Setting the minimum direct gap of HfO2 (rutile) by means of the biaxial strain in the (001) plane

To find the biaxial strain in the (001) plane that gives HfO2 (rutile) a minimum direct gap of 4.47 eV within 0.01 eV, I ran a series of rSCAN calculations with VASP. Only a fixed set of settings could be run, namely -0.8, 0, +0.8 and +1.6 %.

The first run, at 0 %, gave 4.52 eV. The value was too high. Since one run alone does not indicate the direction, a second run followed at +0.8 %, giving 4.47 eV. With this value inside the tolerance, I ended the search, having made two runs.